# MgTiO3 (R-3): locating the pressure that yields a chosen minimum direct gap

The aim is to find the pressure that brings the minimum direct gap of MgTiO3 (R-3) to 4.164 eV, within a tolerance of 0.005 eV. The calculations are carried out with r2SCAN+rVV10 in VASP. Structural relaxation was carried out separately, with PBEsol, before the present calculations. It should be recorded that runs were possible at 0, 3, 6 and 9 GPa and at no other settings.

A first calculation was made at 0 GPa. It gave 4.100 eV.

Since the first run already sat at the end of the range and fell short of the target, the only settings left to test are on the opposite side. Setting 6 GPa was taken next and gave 4.166 eV.

This meets the target of 4.164 eV: at 6 GPa, the result is 4.166 eV. The search took two runs.